Which of the films that contain indium has the wanted ionisation energy

We search 12 films that contain indium for an ionisation energy of 6.36 eV, allowing 0.06 eV. The candidates are calculated one after another with HSE06, using VASP 6.6.1. These calculations use structures that had already been relaxed with PBEsol.

The table below lists the band gap of every candidate, taken from earlier calculations.

```
candidate	crystal structure	film	band gap (eV)
Ga2InAs2P(11-20)	P3m1	4.0 Å	2.39
InAs(110)	–	13 Å, As at the surface	1.21
Al2Ga2InP5(100)	I-4m2	7.8 Å	1.80
AlGaInAs3(11-20)	P3m1	8.2 Å	1.73
Al3In2P5(11-20)	R3m	4.0 Å	2.76
YInP2(110)	–	8 Å, Y at the surface	1.12
InI(001)	Cmcm	14.1 Å	2.04
LiInCl2(001)	–	9 Å, Li at the surface	3.18
GaInSbAs(11-20)	P3m1	4.3 Å	2.16
Y2Al5In3N10(11-20)	–	8 Å, Y at the surface	2.41
Al3InO6(0001)	–	9 Å, In at the surface	3.45
In2O3(0001)	R-3c	4.8 Å	2.64
```

For films that contain indium, earlier results show that band gap and ionisation energy mostly rise together: a larger band gap usually means a higher ionisation energy. The choice follows from this.

1. Our first choice is Al2Ga2InP5(100), and its ionisation energy is 5.79 eV.
2. The result is below the target. We therefore turn to a crystal with a larger band gap, namely Y2Al5In3N10(11-20) (2.41 eV), and obtain 4.25 eV.
3. For Y2Al5In3N10(11-20), the value went the wrong way, contrary to the rule of thumb. The band gap clearly does not decide everything, and we go on. Since the value is too low, we choose LiInCl2(001), whose band gap is larger, at 3.18 eV. Its result is 6.33 eV.

Its value matches the target of 6.36 eV within the tolerance, and the search stops after three runs.